**Adjusting biaxial strain in the (001) plane to reach a target minimum direct gap in Ag5I2Cl3 (Immm)**

Target for this search: a minimum direct gap of 1.870 eV for Ag5I2Cl3 (Immm), within 0.007 eV, set by choosing the biaxial strain in the (001) plane. The runs are done with HSE06@PBE in GPAW 26.7.0. As input, the calculations used structures previously relaxed with PBEsol. For now, the runs are limited to the settings 0, +1, +2 and +3 %.

Starting at 0 %, the calculation gives 1.916 eV. Starting from an end setting gave a result that is too high. The search therefore proceeds in the one direction left open, to +2 %, where the result is 1.822 eV. Using a straight line through the two latest results gives about +1.0 %, and the run at +1 %, the nearest setting, gives 1.871 eV. The search is complete after three runs, since the value meets the tolerance.